Here I looked for the share of Cl replaced by I that gives CoCl2 (single layer) a lattice parameter a of 3.55 Å, allowing a deviation of 0.02 Å. All runs used PBE in GPAW. Since the calculations can only be done at 0, 25, 50, 75 and 100 %, the question really comes down to which of these settings gets closest.

Starting at 25 %, the value is 3.68 Å. This is above the target. With only one point it is not clear in which direction to move, so I tried 0 % next, which gives 3.55 Å. That is within the tolerance, so the search stops here.